## Locating a prescribed band gap within crystals of three elements

Target: a band gap of 0.88 eV, within 0.05 eV. Candidates: 8 crystals of three elements. Method: HSE06+D3(BJ) in VASP 6.6.1, one candidate per run. The geometries had been relaxed with r2SCAN before the present calculations.

The following table gives the mean atomic mass of each candidate, known before the search.

```json
[
  {"candidate": "CsGeI3", "structure": "P4/mbm", "mean atomic mass (u)": 117.2},
  {"candidate": "CsSnI3", "structure": "P4/mbm", "mean atomic mass (u)": 126.5},
  {"candidate": "CsSrH3", "structure": "cubic perovskite", "mean atomic mass (u)": 44.7},
  {"candidate": "Hg3Te2Se", "structure": "C222", "mean atomic mass (u)": 156.0},
  {"candidate": "InBP2", "structure": "P-4m2", "mean atomic mass (u)": 46.9},
  {"candidate": "AlBP2", "structure": "P-4m2", "mean atomic mass (u)": 24.9},
  {"candidate": "GaBP2", "structure": "P-4m2", "mean atomic mass (u)": 35.6},
  {"candidate": "CdSnAs2", "structure": "I-42d", "mean atomic mass (u)": 95.2}
]
```

For crystals of three elements, earlier results link a higher mean atomic mass to a smaller band gap in most cases. Candidates are chosen with this in mind. The calculation for AlBP2 comes first and yields 1.40 eV. The value is too high. The candidate InBP2 has a higher mean atomic mass, 46.9 u, and its result is 0.91 eV. This crystal is the one sought, and the search stops after two runs.